Among 10 crystals of space group Immm, we look for a volume per atom of 12.33 Å³ within 0.30 Å³, running SevenNet-0 calculations in SevenNet for one candidate at a time. The following table gives the known mean atomic mass for each candidate.

```
candidate  mean atomic mass (u)
YSc2N3                     36.8
Mg2ZnO3                    27.0
TiGe3O8                    32.8
Sr3LaBi2                  136.6
Sc3In2N5                   43.5
Si3PbO8                    35.0
Si3GeO8                    23.7
Hf3C2N                     95.6
Li2Ag2SO                   46.3
Ti5CN4                     30.7
```

The search relies on earlier results for crystals of space group Immm, in which a higher mean atomic mass mostly comes with a larger volume per atom. First we calculate Ti5CN4 and obtain 9.71 Å³. We are below the target and move to a higher mean atomic mass: Sc3In2N5, at 43.5 u, yields 12.11 Å³. This crystal meets the criterion, and the search closes.